Which of 8 films with (110) faces has an electron affinity of 3.816 eV, within 0.060 eV, is determined with HSE06@PBE in GPAW 26.7.0, the electron affinity being calculated for one candidate at a time. Structures relaxed previously with PBE were used for these calculations. Earlier calculations give the following values of the band gap for the candidates.

| candidate | crystal structure | film | band gap (eV) |
|---|---|---|---|
| CsKSnCl6(110) | F-43m | 3.7 Å | 4.31 |
| AgInTe2(110) | I-42d | 9.3 Å | 1.65 |
| In2Se3(110) | Imm2 | 3.9 Å | 2.52 |
| AgIO4(110) | I-42m | 14.7 Å | 1.97 |
| SnS2(110) | I-42d | 15.2 Å | 2.49 |
| AlAs(110) | zinc blende | 12.2 Å | 1.71 |
| ZnCl2(110) | I-42d | 6.2 Å | 5.35 |
| LiBO2(110) | I-42d | 6.0 Å | 6.96 |

It is known from earlier results for films with (110) faces that the electron affinity is mostly smaller when the band gap is larger. The search is directed accordingly.

SnS2(110) is calculated first and yields 4.866 eV. Too high a value is obtained, so the search moves to a larger band gap. For In2Se3(110), with 2.52 eV, the result is 3.853 eV. In2Se3(110) meets the target with 3.853 eV, after two runs.